### Finding the shear strain between [110] and [001] at which ZnTe (zinc blende) reaches a target mean nearest-neighbour distance

The exercise asked at which shear strain between [110] and [001] the mean nearest-neighbour distance of ZnTe (zinc blende) reached 2.642 Å, within 0.001 Å. Calculations with r2SCAN in VASP were used to answer it. Runs could be carried out only at 0, +1.12, +2.25 and +3.38 %, so the search was restricted to these settings.

The search started with a run at +3.38 %, which gave 2.633 Å.

With the first run at the end of the available range and its result too low, every remaining candidate lay on one side. We took +2.25 % next and obtained 2.637 Å.

From the last two runs, a linear estimate put the target at about +0.8 %. The nearest setting we could use was +1.12 %. It gave 2.642 Å.

This was within the tolerance of the target, and the search ended after three runs.